For Se2C (rutile), the pressure is sought at which the density comes to 4.24 g/cm³, within 0.04 g/cm³. Each run is a calculation with r2SCAN+rVV10 in VASP 6.6.1. The set of settings at which calculations were possible is limited to 0, 1.5, 3, 4.5 and 6 GPa.

Calculated at 0 GPa, the value is 3.13 g/cm³. The search has so far produced a value that is too low. As pressure raises the density, the next run is made at 1.5 GPa, which returns 3.64 g/cm³. A straight line through the last two results reaches the target at about 3.3 GPa. The nearest available setting is 3 GPa, which gives 3.94 g/cm³. On a linear estimate from the last two points, the target should be reached at roughly 4.5 GPa. At 4.5 GPa, the nearest setting available, the calculation gives 4.17 g/cm³. The value approached the target without reaching it, so the setting is taken further, to 6 GPa, where the result is 4.36 g/cm³. No available setting meets the target. The target of 4.24 g/cm³ lies between the results for the neighbouring settings 4.5 GPa and 6 GPa, yet neither result falls within the tolerance. The closer of the two is 4.5 GPa, with 4.17 g/cm³. Linear interpolation between them reaches the target at approximately 5.1 GPa.